**The substitution energy across copper-doped crystals and a match to the target**

The question was which of these 11 copper-doped crystals reaches a substitution energy of 4.9 eV, give or take 0.2 eV. I worked through them one by one with PET-OMat-S in UPET 0.3.1. From earlier calculations, the distance to the site's neighbours of each candidate is already known:

| candidate | crystal structure | defect | mean distance to neighbours (Å) |
|---|---|---|---|
| Mg2ZnAg | Heusler | Cu-doped, cell of 32 atoms | 2.800 |
| Al4Ni3Rh | P4/mmm | Cu-doped, cell of 32 atoms | 2.522 |
| MgZn2O3 | P3m1 | Cu-doped, cell of 36 atoms | 2.019 |
| Al6Co2Ni3Ir | I4/mmm | Cu-doped, cell of 24 atoms | 2.528 |
| MgAg3 | I4/mmm | Cu-doped, cell of 32 atoms | 2.889 |
| Mg2ZnO3 | P-3m1 | Cu-doped, cell of 24 atoms | 2.165 |
| MnB2 | P6/mmm | Cu-doped, cell of 24 atoms | 2.293 |
| Ge3SnTe3Se | Pm | Cu-doped, cell of 32 atoms | 2.997 |
| Co3NiSi8 | Pm-3m | Cu-doped, cell of 48 atoms | 2.387 |
| KMgF3 | cubic perovskite | Cu-doped, cell of 35 atoms | 2.073 |
| GeO2 | Pbcn | Cu-doped, cell of 24 atoms | 1.975 |

For copper-doped crystals, previous results suggest that a larger distance to the site's neighbours tends to mean a lower substitution energy, and I picked candidates accordingly.

First up was Cu-doped Al6Co2Ni3Ir, at 0.9 eV.

As the last result was too low, the search moved to a smaller distance to the site's neighbours and took Cu-doped MgZn2O3 (2.019 Å), giving 4.9 eV.

So the answer is Cu-doped MgZn2O3, with 4.9 eV. I needed two runs to get there.